This section finds, by rVV10 calculations in VASP 6.6.1, the pressure at which the lattice parameter a of WSi2 (I4/mmm) comes within 0.002 Å of 3.225 Å. Calculations are available only at 0, 2, 4 and 6 GPa.

Run 1: 0 GPa, result 3.246 Å. The result is too high. The next setting, 4 GPa, was taken on the side indicated by the fact that pressure usually shortens the lattice parameters. It gave 3.224 Å. This is within the tolerance of the target, and the search ends. Interpolation between the runs puts the exact value of 3.225 Å at about 3.82 GPa.